At which pressure does the change in volume per atom of Sn (diamond) come to −1.086 %, within 0.100 %? Calculations with r2SCAN+rVV10 in VASP 6.6.1 are used to answer this. Results can be obtained for 0.5, 1, 1.5 and 2 GPa, and for no setting in between or beyond.

A first run at 2 GPa yields −3.890 %. Starting from an extreme setting gave a value that is too low. That leaves settings on one side only, and the next run, with 1 GPa, gives −2.057 %.

The last two runs define a straight line that meets the target at about 0.47 GPa. Running at the nearest available setting, 0.5 GPa, gives −1.061 %. The result lies close enough to the target of −1.086 %, so no further run is needed.

The following table gives every run described above, in chronological order.

| pressure (GPa) | change in volume (%) |
|---|---|
| 2 | −3.890 |
| 1 | −2.057 |
| 0.5 | −1.061 |